Target: a volume per atom of 19.48 Å³ (within 0.07 Å³) for Nb4Se7S (P3m1). The biaxial strain in the (0001) plane is varied and each setting is calculated with PBE+D3(BJ) in GPAW. Calculations are available only at -3, -2, -1 and 0 %.

Starting at 0 %, the run gives 20.34 Å³.

The last result is too high. As stretching a crystal usually gives it more volume, the next candidate is -1 %, whose run gives 20.02 Å³.

A straight line through the last two runs reaches the target at about -2.7 %. The nearest available setting, -3 %, gives 19.36 Å³.

With the target between the values at -3 % and -1 %, -2 % is tried next and gives 19.69 Å³.

No available setting meets the target. The neighbouring settings -3 % and -2 % bracket 19.48 Å³, yet both results fall outside the tolerance. Setting -3 % comes closest with 19.36 Å³, and linear interpolation places the target near -2.6 %.

The table that follows lists each run described above, in order.

```
strain (%),volume per atom (Å³)
0,20.34
-1,20.02
-3,19.36
-2,19.69
```